The task: find the strain along [11-20] under uniaxial stress that gives CaZn3O4 (R3m) a mean nearest-neighbour distance of 1.975 Å, within 0.001 Å. We use PBEsol in the unnamed code. The available runs use -3.6, -2.4, -1.2 and 0 %, and nothing lies in between.

The search begins at 0 %, which gives 1.985 Å.

So far the value is too high. We know that stretching a crystal usually moves its atoms apart. This points to −2.4 % as the next setting, and it yields 1.975 Å.

This meets the target of 1.975 Å within the tolerance, after two runs in total.